**Biaxial strain in the (001) plane and the density of MgTiO3 (C2/m)**

The question here is at which biaxial strain in the (001) plane the density of MgTiO3 (C2/m) comes within 0.01 g/cm³ of 3.39 g/cm³. I answered it with rigid-ion Morse calculations in LAMMPS 22 Jul 2025. My runs can be set up at 0, +1, +2 and +3 % and nowhere else.

My first run was at 0 %, and the result is 3.50 g/cm³.

The current value is too high. From physics, stretching a crystal usually lowers its density. The next setting is therefore +1 %, and there the value is 3.47 g/cm³.

Taking the last two runs and joining them by a straight line gives about +3.7 % for the target. Running +3 %, the closest available, gives 3.39 g/cm³.

I accepted this value, since it lies within the tolerance, and made no further runs.